Finding the strain along [111] under uniaxial stress at which LaOs4As12 (Im-3) reaches a target mean nearest-neighbour distance

The mean nearest-neighbour distance of LaOs4As12 (Im-3) depends on the strain along [111] under uniaxial stress. Runs with r2SCAN in VASP 6.6.1 are used to find where it comes to 2.5030 Å, within 0.0007 Å. Runs can only be done at -2.4, -1.6, -0.8 and 0 %. Nothing in between is available.

Starting at 0 %, the calculation returns 2.5083 Å. We know that stretching a crystal usually moves its atoms apart. With the value so far too high, the next setting to try is -0.8 %. It gives 2.5033 Å. This lies within the tolerance, and the search ends.